Finding the biaxial strain in the (0001) plane that gives Mn2P2Se3S3 (R3) a target density

We run VASP 6.6.1 with rev-vdW-DF2 at several values of the biaxial strain in the (0001) plane until the density of Mn2P2Se3S3 (R3) lies within 0.004 g/cm³ of 3.871 g/cm³. We restrict the calculations to the settings -0.5, 0, +0.5 and +1 %, since the setup admits no others.

We begin with a run at 0 %. It gives 3.925 g/cm³. The current value is too high. Since stretching a crystal usually lowers its density, the search moves to +0.5 %, which gives 3.897 g/cm³. A straight line through the two latest runs points to about +0.96 %. The closest available setting, +1 %, returns 3.870 g/cm³. That meets the tolerance, so no further run is needed.